This search aimed to find, among 13 crystals that contain gallium, one whose band gap came within 0.2 eV of 4.7 eV. Each candidate was calculated in turn with G0W0@PBE using VASP 6.6.1. The structures used here had previously been relaxed with PBEsol.

For all candidates, the mean atomic mass had already been established. It is listed below.

```
candidate,structure,mean atomic mass (u)
ScAl2GaN4,Pm,28
AlGaIn2As4,Cm,78
AlGaF6,R-3,26
Ga6AsP5,P3m1,54
Al2GaInO6,P-3m1,33
Al2GaInN4,Pm,37
Ga2O3,Cmc2_1,37
ScGaO3,R32,33
Ga3As2P,P6_3mc,65
Al2GaInSbAs3,P1,73
AlGaIn2P4,P3m1,56
Al2GaInN4,P-42m,37
AlGaIn2O6,P-6m2,42
```

Among crystals that contain gallium, earlier results had shown that a higher mean atomic mass was mostly accompanied by a smaller band gap. I used this to choose the next candidate.

1. The first candidate was Al2GaInN4 (Pm), whose band gap came out as 2.8 eV.
2. Since the result was too low, the next candidate was chosen with a lower mean atomic mass. This was AlGaF6 (26 u), which gave 10.7 eV.
3. The value exceeded the target, and Al2GaInO6, whose mean atomic mass of 33 u was higher, was calculated next. It gave 4.6 eV.

This crystal therefore matched the target of 4.7 eV, and the search was complete after three runs.